Searching among crystals that contain germanium for a wanted minimum direct gap

Which of 12 crystals that contain germanium has a minimum direct gap of 0.55 eV, within 0.09 eV? We calculate the minimum direct gap with PBE in Elk 10.4.9, one candidate at a time. Before these calculations, the crystal structures had been relaxed with a different method, PBEsol. The table below gives the mean atomic mass of each candidate, which we know beforehand.

```
candidate	structure	mean atomic mass (u)
CsGeCl3	R3m	62
GeSnSeS	R3m	76
Si3GeSn2	I-4m2	66
HfGeO4	I-4m2	53
CsGeBr3	R3m	89
TiNiGe	half-Heusler	60
Si2Ge3Sn	I-4m2	65
GeSnO3	cubic perovskite	48
GeTe	rock salt	100
GeS	R3m	52
GeO2	rutile	35
Ge2SnS3	P3m1	60
```

Earlier results tell us something helpful about crystals that contain germanium: those with a higher mean atomic mass mostly have a smaller minimum direct gap. We let this guide the search.

First up is HfGeO4, for which we obtain 3.43 eV. We are above the target, so we go to GeTe, whose mean atomic mass of 100 u is higher. This gives 0.19 eV. A linear estimate from the last two results suggests a mean atomic mass of about 95 u. Among the crystals still left, CsGeBr3 is nearest, at 89 u. Its result is 0.52 eV. This lies within the tolerance, so the search ends with this crystal.